We search for the pressure that brings the density of SrCaSn2O6 (P4/mmm) to 5.86 g/cm³ ± 0.01 g/cm³. All runs use rigid-ion Morse in LAMMPS. Only the settings 0, 1.5, 3 and 6 GPa can be used.

We start at 0 GPa. The result is 5.80 g/cm³. The current result is too low. It is known that pressure raises the density. This points to 1.5 GPa, which gives 5.86 g/cm³. This lies within the tolerance. The search stops here, after two runs.